# How to tune the density of CoCuSn2 (P-3m1) through the biaxial strain in the (11-20) plane

At which biaxial strain in the (11-20) plane does the density of CoCuSn2 (P-3m1) reach 8.731 g/cm³? We allow a tolerance of 0.006 g/cm³ and find the answer with PBEsol calculations in GPAW 26.7.0. Only the following settings are open to us for calculations: -1.5, -1, -0.5 and 0 %. Any answer must come from one of these.

We begin at -1.5 %. This first run gives 8.774 g/cm³. Let us use what we know from physics. The current value is too high, and stretching a crystal usually lowers its density. That points us toward -0.5 %, and the calculation gives 8.693 g/cm³. The last two runs define a straight line, and that line reaches the target near -0.97 %. The closest setting on offer is -1 %. It gives 8.733 g/cm³. Because this is within the tolerance, the search is finished after three runs.

The table below lists every run described above, in the order in which it was made.

| strain (%) | density (g/cm³) |
|---|---|
| -1.5 | 8.774 |
| -0.5 | 8.693 |
| -1 | 8.733 |